Searching crystals that contain aluminium for a target effective hole mass

Which of 11 crystals that contain aluminium has an effective hole mass of 0.24 mₑ, within 0.05 mₑ? We calculate the effective hole mass for one candidate at a time with GLLB-SC in GPAW. The geometries used here come from earlier relaxations with PBEsol.

Previous calculations provide the minimum direct gap of each candidate. The table lists them.

| candidate | minimum direct gap (eV) |
|---|---|
| AlGa3AsP3 (Cm) | 2.5 |
| Al6SbAs2P3 (C2) | 2.0 |
| Al4GaInP6 (C222) | 2.8 |
| GaAlN2 (R3m) | 4.4 |
| Ga3AlAs4 (I-42m) | 1.5 |
| AlGaIn2N4 (Cm) | 1.4 |
| Al2O3 (R-3c) | 9.6 |
| Al3BAs4 (Amm2) | 0.8 |
| Al2GaSb3 (P3m1) | 1.0 |
| SrAlGeH (P3m1) | 2.1 |
| ScTa2AlO8 (P2) | 6.5 |

Among crystals that contain aluminium, a larger minimum direct gap has mostly gone with a larger effective hole mass in earlier results. The search uses this to choose candidates.

For Al2O3, the first candidate, the calculation gives 1.08 mₑ. We need a lower value and therefore a smaller minimum direct gap. The next candidate, ScTa2AlO8 (6.5 eV), yields 2.80 mₑ. The rule of thumb fails for ScTa2AlO8, whose result moved away from the target. Since the minimum direct gap is not the only factor, we keep searching. Since the value is above the target, the next choice is Al3BAs4, whose minimum direct gap is smaller at 0.8 eV. The result is 0.22 mₑ. The result matches the target of 0.24 mₑ, so this is the crystal sought. The search ends after three runs.